**Finding the share of S replaced by Se that gives Li2GeS3 (Cc) a target lattice parameter b**

The target is a lattice parameter b of 12.6068 Å for Li2GeS3 (Cc), with a tolerance of 0.0080 Å. We vary the share of S replaced by Se and compute each setting with PBE in the unnamed plane-wave code. Runs are possible only at 0, 33.3, 66.7, 83.3 and 100 %, and the search therefore stays within this set.

We begin with a run at 83.3 %. It gives 12.5908 Å. Too low. A single run gives no direction, so we add a run at 100 %, which yields 12.6291 Å. No setting meets the tolerance. The results for 83.3 % and 100 %, which are neighbours, bracket the target of 12.6068 Å. We report 83.3 %, with 12.5908 Å, as the closest, and linear interpolation places the target near 90 %.